At which pressure does the lattice parameter a of MgBe2N2 (P-3m1) reach 2.920 Å, within 0.001 Å? This is answered with PET-MAD-S 1.6 calculations in UPET 0.3.1. Only the following settings can be run: 0, 1.5, 3 and 4.5 GPa.

At 0 GPa the result is 2.936 Å. Current value: too high. Because pressure usually shortens the lattice parameters, the search moves toward 3 GPa. Result: 2.920 Å. This is within the tolerance, so the search stops here.